The aim is to find the pressure at which Ti8CN3 (C222) attains a density of 5.21 g/cm³, to within 0.01 g/cm³. Calculations with LDA in VASP provide the answer. Only the settings 0, 4, 8 and 12 GPa enter the calculations, so the answer must come from among them.

The first run, at 4 GPa, gives 5.03 g/cm³. The current result is too low, and pressure raises the density. The next run therefore uses 8 GPa and yields 5.12 g/cm³. Drawing a straight line through the two latest results puts the target near 12.0 GPa. At 12 GPa, the closest setting on offer, the result is 5.21 g/cm³. The value now falls within the tolerance, which ends the search after three runs.